Target: band gap = 1.680 eV ± 0.200 eV. Candidates: 14 crystals of three elements. Method: HSE06@PBE in GPAW, one candidate per run. Structures: relaxed with LDA prior to these calculations. The mean atomic mass of each candidate, known beforehand, is given in the table.

```
candidate         mean atomic mass (u)
AlInO3 (C2/m)                       38
LuGaO3 (R3c)                        59
Ta2Zn4O9 (P-3c1)                    51
ZnCd3Se4 (Cm)                       90
Mg7ZnO8 (Cmmm)                      23
Ga3AsP2 (I-4m2)                     58
Rb2SnCl6 (Fm-3m)                    56
Ga2AsP (F-43m)                      61
MgCdS2 (P3m1)                       50
K3NaS2 (Fd-3m)                      34
Mg4Te3Se (P3m1)                     70
Cd4TeS3 (P-43m)                     84
Be2TeSe (Cm)                        56
Zr3Si3N8 (R3)                       34
```

Rule from earlier results, limited to crystals of three elements: a higher mean atomic mass mostly goes with a smaller band gap. This rule guides the choice.

Run 1: MgCdS2, 3.095 eV. The result exceeds the target. The next candidate has a higher mean atomic mass: Mg4Te3Se (70 u), giving 2.887 eV. Too high. Next: Cd4TeS3, with a higher mean atomic mass (84 u). Result: 1.582 eV. The tolerance is met, and this crystal is the one looked for. The search took three runs.